Here I looked for the biaxial strain in the (0001) plane that gives V2C (CdI2 type) a mean nearest-neighbour distance of 2.016 Å, allowing a deviation of 0.001 Å. All runs used PBEsol in the unnamed code. One thing to be aware of is that the setting cannot be varied freely. Runs are possible at 0, +0.75, +1.5 and +2.25 % and at no other values.

The first run, at 0 %, gives 2.004 Å. The current result is too low, and stretching a crystal usually moves its atoms apart. Putting those two together, the next setting to try was +1.5 %. It gave 2.017 Å.

That is close enough to 2.016 Å, so no further runs were needed. By interpolation between the runs, the setting for exactly 2.016 Å is about +1.385 %.